A crystal with the wanted minimum direct gap among crystals of space group C2/m

Goal: find which of 12 crystals of space group C2/m has a minimum direct gap of 0.579 eV, within 0.100 eV. Candidates are calculated one at a time with PBEsol in the unnamed plane-wave code. Earlier calculations have already provided the formation energy of every candidate:

```
candidate   formation energy (eV/atom)
Mg6Te5Se                        -0.889
In2Ag3BiO6                      -0.966
YAlN2                           -1.294
Cs2CuAgO2                       -0.874
Mg3Zn2O5                        -2.210
Sc4Al3N7                        -1.684
LaGaO3                          -2.675
SnCO4                           -1.105
Cs2CuAuO2                       -0.909
CsCu3S2                         -0.510
TaNbO5                          -2.782
ThTi2O6                         -3.406
```

In earlier results for crystals of space group C2/m, the minimum direct gap is mostly smaller where the formation energy is higher. This is used to pick candidates.

1. YAlN2 comes first and gives 0.710 eV.
2. Above target. The next candidate, SnCO4, has a higher formation energy of -1.105 eV/atom and gives 1.405 eV.
3. With SnCO4, the value moved away from the target despite the guide, so formation energy does not account for everything. Further candidates follow. Since the value is too high, we pick Cs2CuAgO2, whose formation energy is higher at -0.874 eV/atom. The result is 1.254 eV.
4. The result is above the target, so the next candidate has a higher formation energy. CsCu3S2, at -0.510 eV/atom, gives 0.641 eV.

This crystal fits the target within tolerance, so the search stops here.